We have 9 crystals that contain arsenic. We want one with an effective hole mass of 0.211 mₑ, give or take 0.007 mₑ. Each candidate is calculated in turn, using LMBJ in VASP. The crystal structures were relaxed beforehand, with r2SCAN. The table below lists the band gap for each candidate. These values come from earlier calculations.

```
candidate	band gap (eV)
BaHfAs2O8 (P-3m1)	5.93
Al3Sb2As (Imm2)	1.60
BeCdGe2As4 (I-4)	0.89
AlGa2Sb2As (Imm2)	1.25
In3As2P (I-4m2)	0.83
CdGeAs2 (I-42d)	0.51
AlGa2AsP2 (Imm2)	2.27
AlGaInAs3 (Imm2)	1.36
Al3As2P (I-4m2)	2.16
```

Among crystals that contain arsenic, a larger band gap mostly goes with a larger effective hole mass. This guides our choice. The first candidate is BaHfAs2O8. Its effective hole mass comes out at 2.586 mₑ. Above the target, so the next candidate should have a smaller band gap. BeCdGe2As4, at 0.89 eV, gives 0.185 mₑ. With the result below the target, the search moved to AlGa2Sb2As, whose band gap is larger at 1.25 eV, and obtained 0.174 mₑ. Against expectation, AlGa2Sb2As moved us away from the target. The band gap does not settle everything. We continue the search. To bring the value up, the next candidate has a larger band gap: AlGaInAs3 (1.36 eV). The result is 0.209 mₑ. So this is the crystal that matches the target of 0.211 mₑ. The search ends.